# Adjustment of pressure to obtain a given minimum optical phonon frequency in ZrO2 (fluorite)

For ZrO2 (fluorite), the pressure is sought at which the minimum optical phonon frequency equals 243.4 cm⁻¹, with a tolerance of 2.0 cm⁻¹. The values are obtained from calculations with PBE in GPAW 26.7.0. Only the settings 0, 2, 4 and 6 GPa are accessible to calculation.

The first run, at 0 GPa, gives 221.5 cm⁻¹. At the limit of the range the value obtained was lower than required. The search therefore moves inward to 2 GPa, for which the calculation gives 231.0 cm⁻¹.

A linear estimate based on the last two results places the target near 4.6 GPa. The run is therefore made at 4 GPa, the closest available setting, and yields 240.0 cm⁻¹. Since the previous change was in the right direction but too small, the setting is advanced to 6 GPa, where the result is 248.6 cm⁻¹. No available setting reproduces the target of 243.4 cm⁻¹ within the tolerance. It lies between the results for the neighbouring settings 4 GPa and 6 GPa, of which 4 GPa comes closer, giving 240.0 cm⁻¹. A straight line through the two results reaches the target at approximately 4.8 GPa.